Finding the biaxial strain in the (001) plane that brings WSnO5 (Pmn2_1) to a chosen minimum direct gap

To find where the minimum direct gap of WSnO5 (Pmn2_1) comes to 1.088 eV, within 0.010 eV, we vary the biaxial strain in the (001) plane and calculate each setting with vdW-DF2 in SIESTA. The structures come from an earlier relaxation with PBE. Only the settings -3, -2, -1 and 0 % are available for calculation.

A first calculation at 0 % yields 1.139 eV. The search starts at an extreme setting, and the value there is too high. That leaves only one direction to go. Setting −2 % comes next and yields 1.058 eV.

Drawing a straight line through the two latest points puts the target near −1.3 %. At −1 %, the nearest setting we can use, the value is 1.113 eV. The target of 1.088 eV falls in the gap between neighbouring settings −2 % and −1 %, and both results miss it by more than the tolerance. The search therefore settles on the nearer one, −1 %, with 1.113 eV, and notes that a straight line between the two results meets the target at about −1.5 %.